Using GPAW 26.7.0 with PBE, we determine the pressure at which the volume per atom of AlIn4P5 (Imm2) comes to 22.746 Å³, allowing a tolerance of 0.100 Å³. Runs are limited to 0, 2, 4, 6 and 8 GPa, and no intermediate settings are available.

The first run, at 0 GPa, gives 25.083 Å³. So far the value is too high. It is known that pressure lowers the volume per atom. The search therefore moves to 4 GPa, which gives 23.750 Å³. The change was in the right direction but too small, so we move further to 8 GPa and obtain 22.722 Å³. This lies within the tolerance, and the search is complete after three runs in total. Between the runs, the value 22.746 Å³ itself would correspond to roughly 7.91 GPa.